For WSi2 (P6_222), we look for the biaxial strain in the (0001) plane that gives a density of 10.23 g/cm³ within 0.02 g/cm³. Each run is a calculation with PBE in Quantum ESPRESSO 7.5. Each run must use one of the following settings: -3.6, -2.4, -1.2 and 0 %.

The first run, at −2.4 %, gives 10.08 g/cm³. Because the current value is too low and stretching a crystal usually lowers its density, the setting is moved accordingly. The run at −3.6 % gives 10.23 g/cm³. This result lies within the tolerance of the target, and the search ends here.